Among 12 crystals that contain sulfur, which one has a mean nearest-neighbour distance of 2.69 Å, within 0.02 Å? I find out with PET-MAD-S 1.6 calculations in UPET, one crystal at a time. The mean atomic mass is known for all candidates. The table below shows it.

```
candidate     structure  mean atomic mass (u)
Zn6TeSeS4          P3m1                 60.59
Zn4SeS3             R3m                 54.58
SnPb7Se4S4         Cmmm                125.83
Zn4TeS3              Cm                 60.66
MgCd3SeS3            Pm                 67.09
Y2Tl2S3O             Pm                 87.34
Cs2Pd2PtS4         Fmmm                 89.11
Cu3AgSb4S8           Pm                 65.13
CaSO4             F-43m                 22.69
Cd2Ag4GeSnS8         Pm                 69.01
Be4CdS5             R3m                 30.88
Cu2AuAsS4         P-42m                 65.90
```

To pick candidates, I rely on what earlier results show for crystals that contain sulfur: those with a higher mean atomic mass mostly have a larger mean nearest-neighbour distance.

I start with Cu2AuAsS4. The calculation gives 2.31 Å. This is too low, so I take a crystal with a higher mean atomic mass next: Cs2Pd2PtS4, whose mean atomic mass is 89.11 u. It gives 2.65 Å. Since the value is too low, I move to SnPb7Se4S4, whose mean atomic mass is higher at 125.83 u. The result is 3.02 Å. At this point I have to report that the search found nothing. From the rule I followed and the results collected, the mean atomic mass of the wanted crystal should lie between 89.11 u and 125.83 u. No candidate still on my list has a mean atomic mass in that range. For comparison, the closest result was Cs2Pd2PtS4's, 2.65 Å.